At which strain along [11-20] under uniaxial stress does the mean nearest-neighbour distance of NiO (R-3m) come to 2.0889 Å, within 0.0009 Å? This was determined from rigid-ion Morse calculations in LAMMPS. Calculations can be carried out at -2.25, -1.5, -0.75 and 0 % only.

The first run, at 0 %, gives 2.0948 Å. The value so far is too high. Since stretching a crystal usually moves its atoms apart, the next run uses −0.75 %, which gives 2.0888 Å. This falls within the tolerance, so the search is complete after two runs. An interpolation between the calculated points places exactly 2.0889 Å at roughly −0.737 %.